We want the volume per atom of ZrHf3O8 (Cmmm) to be 10.41 Å³, within 0.03 Å³. The question is which pressure gives this. Calculations with optB88-vdW in CP2K answer it. Calculations are available only at 0, 5, 10 and 15 GPa.

Start with 5 GPa. The calculation returns 10.58 Å³. The value so far is too high. We know that pressure lowers the volume per atom. So the next setting is 10 GPa, on the side this points to. It gives 10.40 Å³. The target of 10.41 Å³ is reached within the tolerance. The search ends after two runs.